Screening of crystals of space group R3m that contain nitrogen for a target effective hole mass

Which of 10 crystals of space group R3m that contain nitrogen has an effective hole mass of 0.30 mₑ, to within 0.02 mₑ, is determined by calculating one candidate after another with r2SCAN in VASP 6.6.1. The candidates are listed below together with their minimum direct gap, taken from earlier calculations.

```
candidate    minimum direct gap (eV)
AlBAsN                          1.05
Sc2Al3In2N7                     1.96
Ga5B2N7                         2.86
Al5As2P2N                       0.41
Lu2YAlN4                        1.56
AgCNO                           2.13
In5B2N7                         0.37
AlGa4P4N                        0.61
Al5B2N7                         4.45
Al3B4N7                         4.66
```

The choice of the next candidate was guided by earlier results for crystals of space group R3m that contain nitrogen, according to which the effective hole mass mostly rises with the minimum direct gap.

The search is started with Lu2YAlN4, which gives 0.39 mₑ.

As the value exceeds the target, a candidate with a smaller minimum direct gap is chosen, namely AlBAsN (1.05 eV), which yields 0.30 mₑ.

This is within the tolerance of the target, 0.30 mₑ, and this crystal is therefore identified as the one sought. The search ended after two runs.